The task was to set the biaxial strain in the (0001) plane so that CdHgTeS (R3m) had a strain normal to the plane of 2.379 %, within 0.200 %. Calculations with PBE in CP2K 2026.2 answered it. The answer had to come from runs at -3, -1.5, +1.5 and +3 %. Those were the only settings allowed.

At +3 %, the first run gave -2.263 %. So far the result was too low. It is known that a crystal that is stretched in a plane usually gets thinner across it. That pointed to -1.5 % as the next setting. The run gave 1.172 %. The linear estimate from the last two runs was about -3.1 %. The nearest setting we could use was -3 %. There the value was 2.385 %. This was within the tolerance. The search stopped.